**Finding the biaxial strain in the (0001) plane that gives WN (P6_3/mmc) the wanted mean nearest-neighbour distance**

At which biaxial strain in the (0001) plane does the mean nearest-neighbour distance of WN (P6_3/mmc) reach 2.153 Å, within 0.002 Å? We answered this with calculations using PBEsol in VASP 6.6.1. The available runs are restricted to -3, -1.5, 0, +1.5 and +3 %, and intermediate settings were not computed.

The search began at 0 %, where the value is 2.162 Å.

It is known that stretching a crystal usually moves its atoms apart. As the value so far is too high, the search turned to -3 %, where the result was 2.143 Å.

From a straight line through the two latest points, the target should lie at about -1.4 %. The closest setting, -1.5 %, gives 2.152 Å.

This is within the tolerance, which ends the search after three runs.